An in-plane stress of -0.318 GPa, within 0.070 GPa, is targeted for Rb3Ca2Cl7 (I4/mmm) by varying the biaxial strain in the (110) plane. All runs were made in VASP 6.6.1 with PBEsol. Only a fixed set of settings can be used for the runs, namely -2, -1, +1 and +2 %.

A first calculation was made at -2 %, giving -0.761 GPa. The value so far is too low. Since more stretching needs more tensile stress, the next run uses -1 %, which gives -0.364 GPa. That lies within the tolerance, and no further runs were needed.